# Target volume per atom of HfSiO4 (F-43m): search over strain along [111] under uniaxial stress

Runs with r2SCAN+SOC in the unnamed plane-wave code determine at which strain along [111] under uniaxial stress the volume per atom of HfSiO4 (F-43m) comes to 22.78 Å³, within 0.01 Å³. Calculations can be run at -3.6, -2.4, -1.2 and 0 % only.

Starting at -3.6 % gives 22.69 Å³.

So far the result is too low, and because stretching a crystal usually gives it more volume, the search moves to -1.2 %: 22.86 Å³.

By a straight line through the last two runs, the target lies near -2.3 %. At -2.4 %, the nearest available setting, the result is 22.78 Å³.

That is close enough to the target, so the search stops here.